Adjustment of biaxial strain in the (001) plane to a target volume per atom in Ta6O13 (C2/m)

The question is at which biaxial strain in the (001) plane the volume per atom of Ta6O13 (C2/m) reaches 13.50 Å³, within 0.02 Å³. It is answered by calculations with PBEsol in CP2K. At settings other than 0, +0.8, +1.6 and +2.4 %, no runs could be done.

Starting at +2.4 %, one obtains 13.65 Å³.

The current result is too high, and stretching a crystal usually gives it more volume. This fixes the side on which the next setting is chosen. At +0.8 % the calculation gives 13.33 Å³.

By a linear estimate based on the last two runs, the target lies at about +1.65 %. The next run is therefore at +1.6 %, with the result 13.49 Å³.

With this value the tolerance is met, and the search is complete.